There are 13 crystals that contain zirconium to choose from, and the one wanted has an elastic constant C12 of 137 GPa, to within 3 GPa. Its elastic constant C12 is found by calculations with HSE06 in the unnamed plane-wave code, done for one candidate after another. From previous calculations, the mean nearest-neighbour distance is known for all of the candidates. These values are collected in the table.

| candidate | structure | mean nearest-neighbour distance (Å) |
|---|---|---|
| ZrTiC2 | P-3m1 | 2.246 |
| Zr3Al3Cu2Pd | P-62m | 2.613 |
| ZrMnIrGe | F-43m | 2.678 |
| ZrCoGe2 | P4/nmm | 2.536 |
| Zr2N2O | I4/mmm | 2.034 |
| ZrNiGe | half-Heusler | 2.530 |
| ZrTaC2 | P-3m1 | 2.267 |
| ZrCo2Si2 | I4/mmm | 2.342 |
| ZrTa2SiC4 | P3m1 | 2.010 |
| Zr3Al3Cu2Rh | P-62m | 2.584 |
| Zr2VC3 | P-3m1 | 2.228 |
| Zr3Al3Cu2Pt | P-62m | 2.614 |
| ZrCdN2 | P3m1 | 2.187 |

Among crystals that contain zirconium, the elastic constant C12 has mostly been found to decrease as the mean nearest-neighbour distance becomes larger in earlier results, so this helped decide which candidate to try next.

ZrNiGe is calculated first, with a result of 93 GPa. Since the result is below the target, a crystal with a smaller mean nearest-neighbour distance is chosen next. This is ZrCdN2, whose mean nearest-neighbour distance is 2.187 Å, and it gives 121 GPa. The value is too low. The next choice is therefore Zr2N2O, which has a smaller mean nearest-neighbour distance of 2.034 Å, and its result is 135 GPa. The result is within the tolerance, which means this crystal is the answer, found after three runs.